Matching a wanted electron affinity within films with (001) faces

Question: which of 8 films with (001) faces has an electron affinity of 1.565 eV, within 0.200 eV? The electron affinity is calculated one candidate at a time with vdW-DF-cx in SIESTA 5.4.2. All geometries come from a prior relaxation with PBEsol.

The table lists the band gap of each candidate, taken from earlier calculations.

\begin{tabular}{lrrr}
\hline
candidate & crystal structure & film & band gap (eV) \\
\hline
HfO2(001) & Pbca & 5.0 Å & 3.21 \\
RbCl(001) & rock salt & 13.1 Å & 5.29 \\
Al4GeO8(001) & C2/m & 15.1 Å & 1.94 \\
Ba2ZrO4(001) & I4/mmm & 13.4 Å & 2.91 \\
ZrTiO4(001) & P2\_1 & 5.1 Å & 2.67 \\
La2O3(001) & P-3m1 & 12.1 Å & 4.02 \\
ZrGeO4(001) & I4\_1/a & 7.9 Å & 3.86 \\
RhAsTe(001) & P2\_13 & 6.2 Å & 0.34 \\
\hline
\end{tabular}

Earlier results for films with (001) faces show that those with a larger band gap mostly have a smaller electron affinity. This guides the choice of the next candidate.

1. First candidate: RhAsTe(001), electron affinity 4.461 eV.
2. The result is too high. Moving to a larger band gap, ZrTiO4(001) at 2.67 eV gives 1.700 eV.

The result is close enough to 1.565 eV, and the search ends with this crystal.